The aim is to find which of 10 crystals that contain cadmium has a formation energy of -0.5839 eV/atom, within 0.0800 eV/atom. The formation energy is calculated for one candidate at a time with MACE-MPA-0 in MACE.

Earlier calculations give the following values of volume per atom for the candidates.

| candidate | volume per atom (Å³) |
|---|---|
| Zn4Cd2Te2SeS3 (Cm) | 25.80 |
| Zn2CdO3 (I-4m2) | 13.79 |
| MgZn4CdO6 (Cm) | 13.05 |
| Cd2SeS (P3m1) | 28.24 |
| ScAl3Cd2O8 (R-3m) | 11.38 |
| Hf4ZnCdO10 (Amm2) | 14.31 |
| MgCd2O3 (P3m1) | 15.39 |
| MgZnCdO3 (Cm) | 13.76 |
| Cd2TeSe (P-6m2) | 26.42 |
| MgZnCd2S4 (P3m1) | 23.94 |

The next candidate was chosen using a trend from earlier results for crystals that contain cadmium: a larger volume per atom mostly goes with a higher formation energy. We start with Cd2TeSe, which gives a formation energy of -0.3595 eV/atom. Since the value is too high, the next candidate is Zn4Cd2Te2SeS3, with a smaller volume per atom of 25.80 Å³. Its result is -0.5804 eV/atom. This crystal meets the target within the tolerance, which ended the search after two runs.